Using HSE06@PBE in GPAW, the band gap is calculated for one candidate after another, in order to find which of 11 crystals that contain germanium reaches 5.394 eV within 0.100 eV. The structures entering these calculations were taken from an earlier relaxation with r2SCAN. Already known for all candidates is the mean atomic mass, listed in the table below.

<table>
<tr><th>candidate</th><th>mean atomic mass (u)</th></tr>
<tr><td>SiGeO4 (P2/c)</td><td>27</td></tr>
<tr><td>WGeO4 (Pnna)</td><td>53</td></tr>
<tr><td>ZrSiGe2O8 (Cmmm)</td><td>33</td></tr>
<tr><td>SiGeSO3 (P1)</td><td>30</td></tr>
<tr><td>GeO2 (P6_422)</td><td>35</td></tr>
<tr><td>CsGeF3 (R3c)</td><td>53</td></tr>
<tr><td>Mg3ZnSi2Ge2O12 (P1)</td><td>27</td></tr>
<tr><td>MgGeO3 (R-3c)</td><td>29</td></tr>
<tr><td>Rb8SiGeO8 (P1)</td><td>51</td></tr>
<tr><td>GeSnN2 (Ima2)</td><td>55</td></tr>
<tr><td>In2Ge2O7 (Fd-3m)</td><td>44</td></tr>
</table>

The choice is guided by earlier results for crystals that contain germanium: where the mean atomic mass is higher, the band gap mostly takes a smaller value.

1. For WGeO4, the first candidate, the calculation gives 2.347 eV.
2. Since the value is too low, a candidate with a lower mean atomic mass is chosen, namely SiGeO4 (27 u). The calculation gives 5.325 eV.

The search is thus complete: this crystal meets the requirement within the tolerance.